## On the biaxial strain in the (001) plane required for a prescribed density of Sc3In2N5 (I4/mmm)

For Sc3In2N5 (I4/mmm), the biaxial strain in the (001) plane is sought at which the density comes to 5.88 g/cm³, with a tolerance of 0.01 g/cm³. The runs are PBE calculations performed in the unnamed plane-wave code. Runs can be performed at 0, +0.5, +1 and +1.5 % and at no other settings.

Starting at 0 %, the calculation returns 5.95 g/cm³.

The current value is too high. It is known that stretching a crystal usually lowers its density. The search therefore moves to +1 %, which yields 5.88 g/cm³. With this result inside the tolerance, the search ends.